**Crystals of space group P3m1 screened by elastic constant C12**

This search looks among 9 crystals of space group P3m1 for an elastic constant C12 of 66.8 GPa within 2.0 GPa. Candidates are taken one by one, and each is calculated with LDA in SIESTA.

From earlier calculations we already know the volume per atom of every candidate, as the following table shows.

```
candidate  volume per atom (Å³)
LiGaS2                    19.18
MgCd2AsP                  20.45
Li4I3Cl                   26.78
Ca2PI                     30.65
Ga2CS                     15.62
LiInS2                    21.76
LiAlS2                    18.95
GaInAsN                   18.57
InAgAu3                   19.42
```

The choice is guided by earlier results for crystals of space group P3m1, in which a larger volume per atom mostly goes with a lower elastic constant C12.

We start with InAgAu3, which gives 134.4 GPa.

The result is too high. Going to a larger volume per atom leads us to Ca2PI (volume per atom 30.65 Å³), with a result of 22.0 GPa.

We next take Li4I3Cl, whose volume per atom of 26.78 Å³ is closest to the linear estimate of 26.17 Å³ from the last two results. It gives 17.5 GPa.

Contrary to the rule of thumb, Li4I3Cl takes us away from the target. More than the volume per atom is at play, so the search continues. Because the last result is too low, the next choice is MgCd2AsP, a crystal with a smaller volume per atom (20.45 Å³). It gives 65.0 GPa.

That is within the tolerance, so the search ends with this crystal.